This search seeks the strain along [100] under uniaxial stress for which Li2CuW2O8 (P-1) has a transverse strain of -0.509 %, with a tolerance of 0.050 %. Each run is a PET-OMat-S calculation performed in UPET 0.3.1. Calculations are available only at the following settings: -3, -1.5, +1.5 and +3 %.

Starting at -3 %, one obtains 0.515 %. The result up to this point is too high. Given that a crystal that is stretched in one direction usually shrinks across it, the setting +1.5 % is examined next. It gives -0.246 %. According to a linear estimate based on the last two runs, the target should be met at about +3.1 %. At +3 %, the nearest setting that can be used, the result is -0.490 %. The result lies within the tolerance, so the search is concluded.